### A search over films with (100) faces for a chosen ionisation energy

In this exercise we look among 9 films with (100) faces for one with an ionisation energy of 6.355 eV, within 0.100 eV. The ionisation energy is calculated for one candidate at a time with HSE06@PBE in GPAW. Before these calculations, all structures were relaxed with a different method, PBEsol.

From earlier calculations we know the band gap of each candidate, and these values are collected in the table that follows.

| candidate | crystal structure | film | band gap (eV) |
|---|---|---|---|
| AlGa2SbAs2(100) | Imm2 | 8.3 Å | 1.33 |
| MgCd2Se3(100) | I-4m2 | 8.6 Å | 2.57 |
| Al3BiAs2(100) | I-4m2 | 10.4 Å | 0.65 |
| ZnCdHgTe3(100) | Imm2 | 6.7 Å | 1.87 |
| NbAlO4(100) | C2/m | 5.8 Å | 5.80 |
| GaIn2P3(100) | I-4m2 | 4.0 Å | 2.27 |
| Al2GaAs2P(100) | Imm2 | 5.9 Å | 0.90 |
| ZnSiN2(100) | Pna2_1 | 5.2 Å | 3.63 |
| MgSiO3(100) | C2/m | 12.3 Å | 6.48 |

Among films with (100) faces, earlier results show that the ionisation energy is mostly higher when the band gap is larger, which gives us a sensible order in which to test the candidates.

The first candidate is Al3BiAs2(100), and the calculation gives 4.848 eV.

That falls short of the target, so we move to MgCd2Se3(100), which has a larger band gap of 2.57 eV. The calculation gives 6.466 eV.

From the last two results, a linear estimate gives a band gap of roughly 2.44 eV. Among the candidates left, GaIn2P3(100) is nearest with 2.27 eV. The result is 5.757 eV.

The results collected so far, read together with the rule behind the search, place the band gap of the wanted crystal between 2.27 eV and 2.57 eV. Since no candidate that remains untried has a band gap in that interval, the search stops here. The nearest value came from MgCd2Se3(100), which gave 6.466 eV.